The candidates are 14 crystals that contain fluorine. The goal is a Debye temperature of 669.1 K, within 20.0 K. Each candidate is calculated separately with r2SCAN in VASP.

The table below gives the known mean atomic mass of each candidate.

```
candidate                  mean atomic mass (u)
MnF2 (rutile)                              31.0
CsCdF3 (cubic perovskite)                  60.5
AlF3 (R-3c)                                21.0
KMgF3 (cubic perovskite)                   24.1
KFeF3 (cubic perovskite)                   30.4
KCoF3 (cubic perovskite)                   31.0
CaF2 (Pnma)                                26.0
LiF (rock salt)                            13.0
BaTiF6 (R-3m)                              37.4
RbF (rock salt)                            52.2
CsMnF3 (cubic perovskite)                  49.0
CaCd3F8 (Pm-3m)                            44.1
K3SeF (Pm-3m)                              43.1
KMnF3 (cubic perovskite)                   30.2
```

Earlier results cover crystals that contain fluorine. They show that a higher mean atomic mass mostly comes with a lower Debye temperature. The workflow uses this to pick candidates.

The first calculation is for CaF2. The Debye temperature is 464.8 K. The target is higher than this result. The next choice is LiF, whose mean atomic mass is lower, at 13.0 u. It gives 828.1 K. The last two results define a straight line in mean atomic mass. This line meets the target near 18.7 u. AlF3 is nearest to that, at 21.0 u, and gives 681.9 K. The target of 669.1 K is met by this crystal. The search stops after three runs.